The task is to find, among 10 crystals that contain tungsten, a crystal with a Fermi velocity of 7.68 ×10⁵ m/s, within 0.20 ×10⁵ m/s. Candidates are calculated one at a time with SCAN in VASP 6.6.1. The table lists the mean nearest-neighbour distance of the candidates, as obtained in earlier calculations.

```
candidate         mean nearest-neighbour distance (Å)
VWSi2 (Pmmm)                                   2.5000
NbWMo (P3m1)                                   2.7536
Rh2WMo (P4/mmm)                                2.7119
TiIr2W (P4/mmm)                                2.7134
WGeC2 (P-4m2)                                  2.0243
ZrWSi (P3m1)                                   2.5406
WMo2 (CdI2 type)                               2.7201
NbW (Cmmm)                                     2.7697
VWN2 (Pmm2)                                    2.1108
VWC2 (P-4m2)                                   1.9764
```

The choice of candidates follows a trend seen in earlier results for crystals that contain tungsten, where a larger mean nearest-neighbour distance mostly goes with a higher Fermi velocity. Candidate 1 is VWN2, and the result is 4.07 ×10⁵ m/s. Since the value falls short of the target, a crystal with a larger mean nearest-neighbour distance is chosen next. This is NbW, at 2.7697 Å, which gives 7.73 ×10⁵ m/s. The search ends here, since this crystal meets the target within the tolerance.